We look for the biaxial strain in the (001) plane at which PtIrSi2 (Pmn2_1) has a mean nearest-neighbour distance of 2.4110 Å, within 0.0008 Å, using PBEsol calculations in GPAW. Calculations are available only at the following settings: -2, -1, 0, +1 and +2 %.

A first calculation at 0 % yields 2.4036 Å. The value so far is too low. Since stretching a crystal usually moves its atoms apart, the next run moves to +1 %, which gives 2.4077 Å.

Drawing a straight line through the last two results puts the target near +1.8 %. At the nearest setting, +2 %, the result is 2.4115 Å. That falls within the tolerance, which ends the search. It took three runs in total.